To find the share of Sc replaced by Ga at which the birefringence of Sc2O3 (R-3c) is -0.0648, within 0.0050, I ran a series of calculations with PBEsol in VASP 6.6.1. Bear in mind that the calculations can be set up at 0, 25, 50, 75 and 100 % and at no other settings.

At 25 %, the first calculation came out at -0.0764. The value was too low. A single run says nothing about the direction, so the second run went to 0 %, where the result was -0.0834. A linear estimate from the last two runs gives roughly 66 %, and since 75 % is the nearest available setting, I ran that and obtained -0.0493. From a linear estimate based on the last two runs, the target should lie near 41 %, so I went to the nearest available setting, 50 %, and got -0.0530. No setting reached the target in the end. 25 % and 50 % are neighbours among the available settings, and -0.0648 lies between their results, yet neither result falls within the tolerance. The closer of the two is 25 %, with -0.0764, and a straight line between them reaches the target at about 37 %.

Here are all the runs I just described, in the order I made them:

```
share replaced (%)  birefringence, extraordinary less ordinary index
25                                                           −0.0764
0                                                            −0.0834
75                                                           −0.0493
50                                                           −0.0530
```